**Biaxial strain in the (001) plane needed for a given density in Hf2CoPtSi4 (Pm)**

We search for the biaxial strain in the (001) plane that brings the density of Hf2CoPtSi4 (Pm) to 9.58 g/cm³. The tolerance is 0.02 g/cm³. All runs use LDA in VASP 6.6.1. Runs are possible only at 0, +1.5, +3 and +4.5 %.

The first run, at +1.5 %, gives 9.87 g/cm³. So far the result is too high. Since stretching a crystal usually lowers its density, the next run uses +4.5 %. The result is 9.58 g/cm³. This falls within the tolerance of the target value, 9.58 g/cm³. The search ends after two runs.